Searching among crystals that contain iodine for a target minimum direct gap

Here the question was which of 10 crystals that contain iodine reaches a minimum direct gap of 1.4 eV, to within 0.2 eV. The candidates were done one after another with LAK in VASP 6.6.1. Earlier calculations give the formation energy for every candidate, listed here:

```
candidate,formation energy (eV/atom)
SrBIF4 (F-43m),-2.991
PbBIF4 (F-43m),-2.463
NaIO4 (I4_1/a),-0.876
K2IBr (P4/mmm),-1.953
CaAg2IN (P4/mmm),-0.343
Li2HIO (Pnma),-1.638
Na2CaIN (P4/mmm),-0.756
Li2IBr (P4/mmm),-1.627
TlPbI3 (Cmcm),-1.015
Na2IBr (P4/mmm),-1.743
```

Among crystals that contain iodine, a higher formation energy has mostly gone with a smaller minimum direct gap in earlier results. I used that to guide the choice.

The first candidate is Na2IBr, and its minimum direct gap comes out at 4.7 eV.

The value is too high. Going to a higher formation energy leads to CaAg2IN at −0.343 eV/atom, which gives 1.5 eV.

This is close enough to the target of 1.4 eV, so the search ends here, after two runs.